Screening sheets that contain zirconium for a crystal with a given ionisation energy

The aim is to find which of 14 sheets that contain zirconium has an ionisation energy of 5.630 eV within 0.080 eV. Calculations with LDA in CP2K treat the candidates one after the other.

The table below gives the mean nearest-neighbour distance of every candidate from earlier calculations.

```
candidate           form  mean nearest-neighbour distance (Å)
ZrTiSn2Se8  single layer                                2.579
ZrS2            3 layers                                2.528
ZrI2        single layer                                2.895
ZrCl2       single layer                                2.572
ZrS3            2 layers                                2.321
ZrSeS       single layer                                2.569
Zr2Se3S         2 layers                                2.589
ZrSe2           2 layers                                2.657
ZrBrN           2 layers                                2.318
ZrSnS4      single layer                                2.527
ZrTiSn2S8       2 layers                                2.439
ZrNCl       single layer                                2.306
Zr3Se2S4        2 layers                                2.547
ZrSnSe3S    single layer                                2.595
```

The choice of candidates follows a trend seen in earlier results for sheets that contain zirconium. In these, a larger mean nearest-neighbour distance usually comes with a lower ionisation energy.

1. The search begins with ZrSnSe3S, which yields 6.141 eV.
2. To bring the value down, we move to ZrSe2, which has a larger mean nearest-neighbour distance (2.657 Å). Its result is 5.626 eV.

This crystal fulfils the criterion, which concludes the search.